The aim is to find the strain along [010] under uniaxial stress at which W3MoSe4S4 (Pm) has a density of 8.05 g/cm³ (within 0.01 g/cm³), using PBE+D3(BJ) calculations carried out with GPAW 26.7.0. At -1.5, -0.75, 0, +0.75 and +1.5 %, and at no other setting, runs could be performed.

A value of 8.13 g/cm³ is obtained in the first run, at 0 %.

The value obtained so far is too high. Since stretching a crystal usually lowers its density, the next run uses +1.5 %, which gives 8.05 g/cm³. This lies within the tolerance, so the search ends here.